Goal: the biaxial strain in the (11-20) plane at which the minimum direct gap of Zn6Hg2SeS7 (P3m1) reaches 2.006 eV, within 0.007 eV. Calculations use mBJ in VASP. Geometry relaxation was done separately, using PBE. Calculations can be done for -2, -1, 0, +1 and +2 % and for no other settings.

The first run is at 0 %. It gives 1.958 eV. Below target. With one point the trend is unknown, so -1 % is tried next. Result: 1.984 eV.

A straight line through the last two runs reaches the target at about -1.8 %. The nearest available setting is -2 %. It gives 2.002 eV. This is within the tolerance. The search ends here.